**Which of the crystals of space group R3m meets a target minimum direct gap**

Here the question is which of 13 crystals of space group R3m reaches a minimum direct gap of 1.63 eV, within 0.09 eV. We answer it by calculating one candidate after another with SCAN in VASP. Before these calculations, the crystal structures had been relaxed with PBEsol.

The known mean atomic mass of the candidates is collected in the following table.

```
candidate,mean atomic mass (u)
Zn4CdS5,53.4
Sc4GaN5,32.0
GaSb4N5,62.7
Y4GaN5,49.5
AlIn3As2P2,72.9
AlBAsN,31.7
YSc3Ga3N7,37.9
Zn2Cd3Se2S3,72.2
AlGa6As4P3,59.9
GeSnTeSe,99.5
MgAlInO4,32.9
Si6SnC7,26.5
Al3GaIn3P7,50.9
```

Earlier results for crystals of space group R3m show that those with a higher mean atomic mass mostly have a smaller minimum direct gap, and this guides the choice of the next candidate. For the first candidate, GeSnTeSe, the calculation gives 0.26 eV. Too low, so we pick a crystal with a lower mean atomic mass. The choice is Zn2Cd3Se2S3, at 72.2 u, which gives 1.58 eV. The result for Zn2Cd3Se2S3, 1.58 eV, meets the target, so the search stops after two runs.